# Biaxial strain in the (110) plane needed for a given in-plane stress in FeCo6Pt (P4/mmm)

This entry records a search for the biaxial strain in the (110) plane at which FeCo6Pt (P4/mmm) attains an in-plane stress of -6.6 GPa to within 0.7 GPa, using PBEsol in VASP 6.6.1. Calculations for this entry are available only at -1.5, -0.75, +0.75 and +1.5 %.

Starting at +0.75 %, the calculation gives 3.3 GPa. The value so far is too high, and since more stretching needs more tensile stress, the next setting to try is -1.5 %, which gives -7.0 GPa. The result lies within the allowed deviation from the target, so the search ends after two runs. If one interpolates between the runs, the point where the value is exactly -6.6 GPa lies near -1.413 %.